To find an effective electron mass of 0.229 mₑ within 0.006 mₑ among 11 crystals that contain zinc, we calculated the candidates one at a time with LDA in CP2K. The band gap of every candidate is already known from earlier calculations:

```json
[
  {"candidate": "CaZn2O3 (P3m1)", "band gap (eV)": 1.179},
  {"candidate": "MgZnO2 (Pmc2_1)", "band gap (eV)": 1.946},
  {"candidate": "ZnCd2Br4F2 (I4/mmm)", "band gap (eV)": 1.608},
  {"candidate": "ZnGa2Se4 (I-4)", "band gap (eV)": 1.381},
  {"candidate": "MgZnI2Br2 (Pmm2)", "band gap (eV)": 2.080},
  {"candidate": "ZnCdHgTe3 (Imm2)", "band gap (eV)": 0.319},
  {"candidate": "MgZnPI (Pmm2)", "band gap (eV)": 1.460},
  {"candidate": "Zn4TeSeS2 (Pm)", "band gap (eV)": 0.895},
  {"candidate": "Zn4TeSeS2 (Cm)", "band gap (eV)": 0.849},
  {"candidate": "Mg2Zn3O5 (I-4m2)", "band gap (eV)": 1.483},
  {"candidate": "Mg2Zn2TeS3 (Amm2)", "band gap (eV)": 0.843}
]
```

For crystals that contain zinc, earlier results point to a rule: a larger band gap usually means a larger effective electron mass. That guides the choice of candidates.

We start with ZnGa2Se4, which gives 0.121 mₑ. Too low. We move to a larger band gap and try MgZnI2Br2 (2.080 eV), which gives 0.256 mₑ. The last two results, joined by a straight line, point to a band gap near 1.940 eV. Of the remaining crystals, MgZnO2 fits best (1.946 eV). Its result is 0.259 mₑ. The rule of thumb fails for MgZnO2, whose result is further from the target. So the band gap alone isn't enough, and the search continues. Since that is too high, we pick ZnCd2Br4F2, whose band gap is smaller at 1.608 eV. Its result is 0.251 mₑ. The result is above the target, so the next candidate should have a smaller band gap. Mg2Zn3O5, with 1.483 eV, comes out at 0.231 mₑ. That fits, so the search stops with this crystal.